A wanted volume per atom for WC (P-6m2), reached by changing the uniaxial strain along x

At which uniaxial strain along x does the volume per atom of WC (P-6m2) come to 10.36 Å³? The tolerance is 0.02 Å³. Runs are done with r2SCAN in the unnamed plane-wave code. The choice is limited to -3, -2.5, -2, -1.5, -1, -0.5 and 0 %. Runs at other settings are not possible.

First setting 0 %. The value comes out as 10.42 Å³.

Current value: too high. Since stretching a crystal usually gives it more volume, the search moves toward −1.5 %. The run at −1.5 % gives 10.26 Å³.

A straight line through the last two runs reaches the target at about −0.56 %. The nearest available setting is −0.5 %. It gives 10.36 Å³.

This is close enough. The search is complete after three runs.